# A search among magnesium-doped crystals that contain phosphorus for a given change in volume per atom

One of 9 magnesium-doped crystals that contain phosphorus with a change in volume per atom of -0.357 %, within a tolerance of 0.040 %, is sought. The candidates are calculated in turn with GFN1-xTB, using tblite 0.8.0.

The table below lists the distance to the site's neighbours of the candidates, as obtained in earlier calculations.

| candidate | crystal structure | defect | mean distance to neighbours (Å) |
|---|---|---|---|
| AlGa2As2P | Pm | Mg-doped, cell of 24 atoms | 2.5017 |
| GaAlP2 | Pmc2_1 | Mg-doped, cell of 32 atoms | 2.5001 |
| Al7As5P2 | R3m | Mg-doped, cell of 42 atoms | 2.5038 |
| InP | rock salt | Mg-doped, cell of 32 atoms | 2.7208 |
| Al2GaAsP2 | Imm2 | Mg-doped, cell of 30 atoms | 2.5077 |
| AlIn2AsP2 | P3m1 | Mg-doped, cell of 24 atoms | 2.5305 |
| GaIn2P3 | P3m1 | Mg-doped, cell of 24 atoms | 2.4701 |
| Al4Ga2As3P3 | P3m1 | Mg-doped, cell of 48 atoms | 2.4960 |
| Al3InAs3P | Cm | Mg-doped, cell of 32 atoms | 2.4903 |

For magnesium-doped crystals that contain phosphorus, a larger distance to the site's neighbours has mostly been found to go with a larger change in volume per atom in earlier results, and the choice of the next candidate is guided accordingly. For the first candidate, Mg-doped Al7As5P2, the calculation gives 0.540 %. Since the value exceeds the target, a candidate with a smaller distance to the site's neighbours is chosen, namely Mg-doped GaIn2P3 (2.4701 Å). The calculation yields -1.081 %. From a straight line through the two most recent results, a distance to the site's neighbours of about 2.4852 Å is expected to meet the target. The next candidate is Mg-doped Al3InAs3P, whose distance to the site's neighbours of 2.4903 Å comes closest, and the result is -0.363 %. With this, the crystal that was sought has been found.